At what pressure does the minimum direct gap of ZnS (wurtzite) come to 3.812 eV, within 0.030 eV? Calculations with G0W0@PBEsol in VASP answer this. Structural relaxation preceded the calculations and was done with PBEsol. Results are available solely for 0, 4, 8 and 16 GPa.

The first run, at 16 GPa, gives 4.096 eV. Since the result at the extreme setting was already too high, the search continues on the one remaining side with 8 GPa, which gives 3.813 eV. The target of 3.812 eV is thus met within the tolerance.